## Tuning the mean nearest-neighbour distance of Na4TeO5 (P-1) by pressure

Target: mean nearest-neighbour distance of Na4TeO5 (P-1) at 2.09 Å ± 0.01 Å. Variable: pressure. Method PBE, program VASP. Runs are available only at 0, 4, 8, 12 and 16 GPa.

Run 1, at 0 GPa: 2.11 Å.

8 GPa was chosen next because pressure usually brings the atoms closer together and the value so far is too high. It gives 2.07 Å.

A line through the last two results gives about 4.0 GPa. Nearest setting is 4 GPa, result 2.09 Å.

That meets the tolerance. No further runs needed.